The question is: what pressure brings the minimum direct gap of SrTe (rock salt) to 2.45 eV, to within 0.01 eV? The calculations use LDA in SIESTA 5.4.2. The available settings are 0, 1, 2 and 4 GPa. Values between them cannot be run.

Run 1 is at 0 GPa and gives 2.57 eV. The result of the first run, made at the edge of the range of settings, was above the target. This leaves settings on one side only. Of these, 1 GPa is run next, with the result 2.50 eV.

A linear estimate from the last two runs puts the target near 1.7 GPa. We use the closest available setting, 2 GPa. It gives 2.45 eV. The value is close enough to the target of 2.45 eV, so no further run is needed.